## Finding the pressure that gives PdTe (NiAs type) a chosen lattice parameter c

This section determines the pressure that brings the lattice parameter c of PdTe (NiAs type) to 5.5863 Å within 0.0020 Å. The calculations use PET-OMAD-S in UPET 0.3.1. The setting must come from the list 0, 1, 2 and 3 GPa, as these are the only values at which a run is possible.

At 0 GPa, the starting point, the calculation yields 5.6025 Å.

So far the value is too high. Given that pressure usually shortens the lattice parameters, the search turns to 2 GPa, where the calculation yields 5.5700 Å.

Drawing a straight line through the last two results, we expect the target at about 1.0 GPa. The nearest setting we can use is 1 GPa, which yields 5.5867 Å.

Here the result reaches the target of 5.5863 Å within the tolerance, and the search ends.